# Tuning the biaxial strain in the (001) plane to reach a chosen band gap in Mg3ZnO4 (Cmmm)

Which biaxial strain in the (001) plane brings the band gap of Mg3ZnO4 (Cmmm) to 3.529 eV? We accept anything within 0.010 eV. To find out, we run LDA in GPAW. Before these calculations, the crystal structures had been relaxed. The method for that was PBEsol. There are runs at -3, -2, -1 and 0 %. Those are the only settings we can use.

We start at 0 %. The result is 3.365 eV.

At the extreme setting used first, the computed value is too low. The remaining settings lie on a single side, and -2 % is taken next. It gives 3.522 eV.

This meets the target 3.529 eV within the tolerance. No more runs are needed.